Search over biaxial strain in its plane for a given band gap of BiSbTe3 (single layer)

The aim is to find the biaxial strain in its plane at which the band gap of BiSbTe3 (single layer) reaches 0.784 eV, within 0.009 eV. This is determined from PBEsol+D3(BJ) calculations in GPAW 26.7.0. The available settings are limited to -1, -0.5, 0, +0.5 and +1 %.

A first run at 0 % yields 0.825 eV. A second run at -1 % is needed to establish the direction, since the first value is too high. It gives 0.908 eV. From a straight line through the two latest points, the target lies at about +0.49 %. At +0.5 %, the nearest setting, the result is 0.783 eV. With this result the target of 0.784 eV is met within the tolerance, after three runs in total.